Calculations with PBE, run in VASP 6.6.1, were used to find the biaxial strain in the (001) plane that brings the volume per atom of AlGaInP3 (Imm2) to 22.9 Å³, allowing a deviation of 0.1 Å³. For this question the available runs cover -1.5, 0, +1.5 and +3 % only.

The search begins at 0 %, where the result is 22.6 Å³. Given that stretching a crystal usually gives it more volume, a result that is too low calls for a move toward +3 %. The run there gives 23.3 Å³.

A linear estimate from the last two results puts the target near +1.3 %, so the next run is at +1.5 %, the closest setting available, and gives 22.9 Å³. The value is close enough to the target of 22.9 Å³, which ends the search after three runs.